### On the pressure required for a given mean nearest-neighbour distance of InBiSb2Te6 (R3m)

The aim was a mean nearest-neighbour distance of 3.004 Å for InBiSb2Te6 (R3m), to within 0.001 Å, by adjusting the pressure. The calculations used LDA in CP2K 2026.2. Please keep in mind that only 0, 0.5, 1 and 2 GPa can be computed. Intermediate settings are not accessible.

At 0 GPa, the calculation gives 3.008 Å. Because pressure usually brings the atoms closer together, and the current value is too high, the appropriate next step is 0.5 GPa. The run there gives 3.002 Å. Neither 0 GPa nor 0.5 GPa gives a result within the tolerance, although the target of 3.004 Å lies between their results and the two are neighbouring settings. The search therefore ends with no match. The better of the two is 0.5 GPa, at 3.002 Å, and a straight line between the results would meet the target near 0.33 GPa.